The question is at which strain along [1-100] under uniaxial stress the mean nearest-neighbour distance of Ga3As2P (P3m1) reaches 2.382 Å, within 0.001 Å. We answer it with PBEsol calculations in VASP 6.6.1. We can only run the calculation at a fixed set of settings, namely -3, -2, -1 and 0 %.

At 0 %, the first calculation comes out at 2.401 Å.

The value so far is too high. We know that stretching a crystal usually moves its atoms apart, so the next setting should lie on the side that corrects this. That points to -1 %, which gives 2.394 Å.

A straight line through the last two results hits the target at roughly -2.7 %. The nearest setting to that is -3 %, which gives 2.380 Å.

We've bracketed the target between -3 % and -1 %. So we go to -2 %, between the two, and get 2.387 Å.

Between -3 % and -2 % there is no other setting to try, and the target of 2.382 Å lies between their results. Neither is within the tolerance. The best we have is -3 %, with 2.380 Å. A straight-line interpolation suggests the target would sit near -2.7 %.

The table below gathers the runs we just walked through, listed in the order they were done.

| strain (%) | mean nearest-neighbour distance (Å) |
|---|---|
| 0 | 2.401 |
| -1 | 2.394 |
| -3 | 2.380 |
| -2 | 2.387 |